We want to find which of 9 crystals that contain silicon has a band gap of 1.030 eV, within 0.200 eV. We calculate the band gap for one candidate at a time with PBE+D3(BJ) in ABINIT. For the geometry, we rely on a prior relaxation with PBE. We already know the mean atomic mass of all candidates, as the following table shows.

<table>
<tr><th>candidate</th><th>mean atomic mass (u)</th></tr>
<tr><td>Si5SnC6 (P3m1)</td><td>27.60</td></tr>
<tr><td>MgSiO3 (C2/c)</td><td>20.08</td></tr>
<tr><td>Si5PbC6 (P3m1)</td><td>34.97</td></tr>
<tr><td>Si5GeC6 (P31m)</td><td>23.76</td></tr>
<tr><td>SiO2 (P3_221)</td><td>20.03</td></tr>
<tr><td>Si3N4 (P6_3/m)</td><td>20.04</td></tr>
<tr><td>Si2N2O (Cmc2_1)</td><td>20.04</td></tr>
<tr><td>Si2GeO6 (C2)</td><td>24.98</td></tr>
<tr><td>Si3N4 (I-43d)</td><td>20.04</td></tr>
</table>

The choice follows a trend from earlier results. In crystals that contain silicon, the band gap is mostly smaller when the mean atomic mass is higher.

We begin the search with Si3N4 (P6_3/m). Its band gap comes out as 4.277 eV. To bring the result down, we look for a crystal with a higher mean atomic mass. Si5SnC6, at 27.60 u, gives 0.936 eV. That is close enough to 1.030 eV, and the search ends with this crystal.